Aim: to find the pressure at which the band gap of AlGa2P3 (I-4m2) reaches 2.89 eV, within 0.01 eV. Method: PBE0@PBE calculations in GPAW. Geometries were taken from a prior relaxation with PBE. The protocol allows calculations at 0, 2, 4 and 8 GPa and at no intermediate or further settings.

First setting: 0 GPa. Result: 2.93 eV. The first run used an end setting of the range and its result was too high, so only settings on one side remain. The next is 2 GPa, which gives 2.89 eV. With this result inside the tolerance, the search is concluded.